The task is to find, among 12 crystals that contain titanium, a crystal with a Young's modulus of 494.46 GPa within 10.00 GPa. We use PBEsol in the unnamed code and treat the candidates one by one. The table below lists the formation energy for every candidate, taken from earlier calculations.

| candidate | structure | formation energy (eV/atom) |
|---|---|---|
| TiTa2VC4 | P4/mmm | -0.709 |
| ZrHf2TiN4 | I-4m2 | -1.873 |
| Sr2TiGeO6 | Fm-3m | -2.824 |
| HfTi2TaN4 | Pmm2 | -1.673 |
| Ti2CrN3 | Immm | -1.464 |
| Ti3TaMn4 | Fmmm | -0.297 |
| TiMoGe | P3m1 | -0.051 |
| TiSiC2 | R3m | -0.087 |
| Ti2ZnSn | Pmmm | -0.297 |
| Ti2Co3Pt3 | R-3m | -0.582 |
| TiAgIr2 | P4/mmm | -0.304 |
| TiMo6 | C2/m | -0.085 |

The choice of the next candidate follows a trend seen in earlier results for crystals that contain titanium: a higher formation energy mostly comes with a lower Young's modulus.

We begin with TiTa2VC4, which gives 558.68 GPa. Since the result exceeds the target, the next candidate has a higher formation energy. We take Ti3TaMn4 (-0.297 eV/atom) and find 239.14 GPa. The last two results, joined by a straight line, point to a formation energy of about -0.626 eV/atom. Of the candidates left, Ti2Co3Pt3 (-0.582 eV/atom) comes closest, and its calculation returns 326.69 GPa. After three runs, the search ends without a match. The results so far, together with the rule that guides the search, place the wanted crystal at a formation energy between -0.709 eV/atom and -0.582 eV/atom, but none of the untried candidates falls in that range. The closest result belongs to TiTa2VC4, at 558.68 GPa.